# Adjustment of biaxial strain in the (100) plane to reach the required mean nearest-neighbour distance of NbW2Mo2 (Fmmm)

Target: a mean nearest-neighbour distance of 2.724 Å for NbW2Mo2 (Fmmm), tolerance 0.001 Å. Variable: biaxial strain in the (100) plane. Calculations: PET-MAD-S 1.6 in UPET 0.3.1. The set of permitted settings is -1, 0, +1 and +2 %. Runs outside this set are not possible.

Starting at 0 %, the calculation gives 2.732 Å.
The current value is too high. Since stretching a crystal usually moves its atoms apart, the next run uses -1 %. It gives 2.724 Å.
The run at -1 % gives 2.724 Å, which meets the target of 2.724 Å. Total: two runs.